### Adjustment of biaxial strain in the (010) plane for a prescribed maximum zone-centre phonon frequency without LO shift of SiGeN2O (P2_1)

The biaxial strain in the (010) plane at which the maximum zone-centre phonon frequency without LO shift of SiGeN2O (P2_1) comes to 972.71 cm⁻¹, within 0.90 cm⁻¹, is sought. Calculations were performed with PBEsol in VASP 6.6.1. No settings other than -1.5, -0.75, 0, +0.75 and +1.5 % were considered in the calculations.

The first run, at 0 %, gives 985.47 cm⁻¹. The value is too high. Since one run does not show which way to go, a second run is made at -0.75 %. It gives 989.92 cm⁻¹. By a linear estimate from the last two runs, the target lies at about +2.15 %. The run is made at the nearest available setting, +1.5 %, and gives 973.33 cm⁻¹. The target 972.71 cm⁻¹ is thereby reached within the tolerance, and no further runs were made.